**Locating the biaxial strain in the (100) plane at which BaSrF4 (P4/mmm) reaches a target minimum optical phonon frequency**

Calculations with PBE in Quantum ESPRESSO determine the biaxial strain in the (100) plane at which BaSrF4 (P4/mmm) has a minimum optical phonon frequency of 97.1 cm⁻¹, to within 0.5 cm⁻¹. Runs are available only at -1, 0, +1 and +2 %.

Starting at 0 %, the calculation gives 101.3 cm⁻¹.

The value is too high, and one run does not show the direction. A second run at -1 % gives 102.4 cm⁻¹.

Moving the other way, to +1 %, gives 97.4 cm⁻¹.

The target is 97.1 cm⁻¹, and this result is within tolerance. The search ends after three runs.

The table gives every run in chronological order.

| strain (%) | min. optical phonon at Γ (cm⁻¹) |
|---|---|
| 0 | 101.3 |
| -1 | 102.4 |
| 1 | 97.4 |